# A target shear modulus among crystals that contain tin

Which of 12 crystals that contain tin has a shear modulus of 90.1 GPa, within 0.9 GPa? We compute the shear modulus one candidate at a time with PBE+D3(BJ) in CP2K.

The table lists the volume per atom of each candidate, taken from earlier calculations.

| candidate | structure | volume per atom (Å³) |
|---|---|---|
| SrSnO3 | cubic perovskite | 13.912 |
| CdSnAs2 | P-4m2 | 28.640 |
| LiMgSn | half-Heusler | 21.586 |
| GeSnS4 | I4_1/a | 23.615 |
| CdSnAsP | R3m | 27.264 |
| CdSnAs2 | R-3m | 22.840 |
| GeSn2C | P-4m2 | 22.274 |
| RbKSn2O3 | R-3m | 22.676 |
| GeSn2Se6 | C2/m | 24.513 |
| Sn2P | I4_1/amd | 23.490 |
| GeSn14C | F-43m | 32.158 |
| Sn2SeS3 | P3m1 | 23.246 |

The choice is guided by earlier results for crystals that contain tin: where the volume per atom is larger, the shear modulus is mostly lower.

For GeSn2Se6, the first candidate, the result is 17.7 GPa. Below the target, hence SrSnO3 next, whose volume per atom of 13.912 Å³ is smaller. Result: 90.7 GPa. This lies close enough to the target of 90.1 GPa, which makes this crystal the answer.